Screening crystals that contain iron for a target density

The question is which of 15 crystals that contain iron has a density of 6.970 g/cm³, within 0.100 g/cm³. The density is calculated with PBEsol in VASP 6.6.1, one candidate at a time.

The table below gives the known mean atomic mass of each candidate.

\begin{tabular}{lrr}
\hline
candidate & structure & mean atomic mass (u) \\
\hline
MnFeCo2Ni4 & C2/m & 58 \\
TiFe2BiO6 & C2/m & 46 \\
FeNi2Cu & R3m & 59 \\
CrFeCoNi & Pmm2 & 56 \\
Fe2Co2Ni & R3m & 58 \\
Li2FeNiO4 & I-4m2 & 24 \\
In2FeO4 & spinel & 50 \\
Fe3CoNi4 & Pm & 58 \\
Fe5Co2Ni2Pd & P4/mmm & 62 \\
Al4FeHgO8 & F-43m & 35 \\
Fe2NiCu & R-3m & 58 \\
ScFe3B2 & P6/mmm & 39 \\
Fe2CoPt & Cmcm & 91 \\
SrFePbBi & I4/mmm & 140 \\
MnFe2Ni3B6 & Amm2 & 34 \\
\hline
\end{tabular}

What helps in picking candidates is that, for crystals that contain iron, earlier results mostly pair a higher mean atomic mass with a higher density.

The calculation for Fe3CoNi4, the first candidate, gives 8.984 g/cm³. We are above the target, so I chose Li2FeNiO4, which has a lower mean atomic mass (24 u). The calculation gives 4.903 g/cm³. Drawing a straight line through the last two points, the target sits near a mean atomic mass of 41 u. The closest remaining crystal is ScFe3B2, at 39 u, which gives 6.317 g/cm³. A straight line through the last two results puts the target at a mean atomic mass of about 46 u. Of the remaining candidates, TiFe2BiO6 comes nearest (46 u), and it gives 6.423 g/cm³. Too low. A higher mean atomic mass should help, so CrFeCoNi is next, with a mean atomic mass of 56 u, and it gives 8.912 g/cm³. Fitting a straight line to the last two results gives a mean atomic mass of about 48 u. The remaining candidate closest to that is In2FeO4 (50 u), and it comes out at 6.455 g/cm³. Result after six runs: no crystal found. What we computed and the rule behind the search both point to a mean atomic mass between 50 u and 56 u for the crystal we are after. Every untried candidate falls outside that range. The closest was In2FeO4, at 6.455 g/cm³.